Fe9CoPt2 (C2/m): adjusting biaxial strain in the (001) plane to reach a chosen volume per atom

Task for Fe9CoPt2 (C2/m): tune the biaxial strain in the (001) plane until the volume per atom hits 12.25 Å³, within 0.03 Å³. All runs use PBEsol in VASP. We can run the calculations only at 0, +1.5, +3 and +4.5 %.

The run at 0 % gives 12.03 Å³. The current value is too low. Because stretching a crystal usually gives it more volume, the search continues with +1.5 % and gets 12.25 Å³. This meets the target of 12.25 Å³, so no further runs are needed.